Identification of a crystal with a given band gap among crystals that contain lutetium

The question considered here is which of 9 crystals that contain lutetium has a band gap of 1.4 eV, within 0.2 eV. The band gap is calculated for one candidate at a time with r2SCAN+rVV10 in VASP. Structural relaxation preceded these calculations and was carried out with r2SCAN.

As a guide, the table below gives the mean atomic mass, which is known for every candidate:

```
candidate           mean atomic mass (u)
Lu3ZrS4 (Pm-3m)                       93
LuGa3Te4 (I422)                      112
LuY2Cd3 (P-3m1)                      115
LaLuO3 (C2/m)                         72
La2LuAl3O9 (P-3m1)                    45
LiLuO2 (I4_1/amd)                     53
LuGaIn2O6 (P-6m2)                     57
Lu3ZrTe4 (Pm-3m)                     141
LuInN2 (I4_1/amd)                     79
```

Among crystals that contain lutetium, a higher mean atomic mass has generally gone together with a smaller band gap in earlier results, and the search makes use of this.

For La2LuAl3O9, the first candidate, the calculation yields 3.8 eV. Being too high, this result points to a crystal with a higher mean atomic mass. The choice falls on LuInN2 (79 u), which yields 1.5 eV. This value agrees with the target of 1.4 eV within the tolerance, so this crystal is the one sought.